### Which of the crystals of three elements has the minimum direct gap we want

We're looking through 14 crystals of three elements for a minimum direct gap of 4.224 eV, with a tolerance of 0.100 eV. The minimum direct gap of each candidate is calculated with revPBE in SIESTA 5.4.2 as we go.

From earlier calculations we already know the mean nearest-neighbour distance of each candidate:

| candidate | structure | mean nearest-neighbour distance (Å) |
|---|---|---|
| Si3GeO8 | R3m | 1.64 |
| SiGeO4 | Cc | 1.67 |
| Sc3InN4 | R-3m | 2.28 |
| SiGeO4 | Cmmm | 1.84 |
| SnPbO3 | R32 | 2.22 |
| Pb2SeS | Pmm2 | 3.03 |
| SrTiO3 | I4/mcm | 2.14 |
| LiTaO3 | R-3 | 1.98 |
| TaNbN2 | Imm2 | 2.23 |
| Zr3SiO8 | Immm | 1.94 |
| TiSi3O8 | R3m | 1.65 |
| ScGaN2 | R-3m | 2.21 |
| SnSiO3 | cubic perovskite | 2.02 |
| Sc3GaN4 | P-43m | 2.08 |

Earlier results for crystals of three elements show that those with a larger mean nearest-neighbour distance mostly have a smaller minimum direct gap, so we use that to choose.

1. First up is Sc3InN4, at 1.724 eV.
2. This undershoots. The search turns to Si3GeO8, whose mean nearest-neighbour distance is smaller at 1.64 Å. The result is 4.431 eV.
3. From a straight line through the last two results, we'd want a mean nearest-neighbour distance around 1.69 Å. That points to SiGeO4 (Cc) (1.67 Å), with a result of 4.078 eV.
4. The result lies below the target. The next candidate therefore has a smaller mean nearest-neighbour distance, namely TiSi3O8 at 1.65 Å, and gives 4.226 eV.

This is the crystal that meets 4.224 eV, and we stop.